The task is to find the pressure at which the volume per atom of TaCo6Mo (P4/mmm) reaches 11.38 Å³, within 0.02 Å³. Each run is a PET-OMat-S calculation in UPET 0.3.1. Runs are available only at the following settings: 0, 2.5, 5, 7.5 and 10 GPa.

A first calculation at 0 GPa gives 11.76 Å³. It is known that pressure lowers the volume per atom. As the value so far is too high, 5 GPa is the appropriate next setting. It yields 11.51 Å³. Drawing a straight line through the last two results puts the target near 7.6 GPa. The next run uses 7.5 GPa and gives 11.39 Å³. This is within the tolerance of the target, and the search ends after three runs.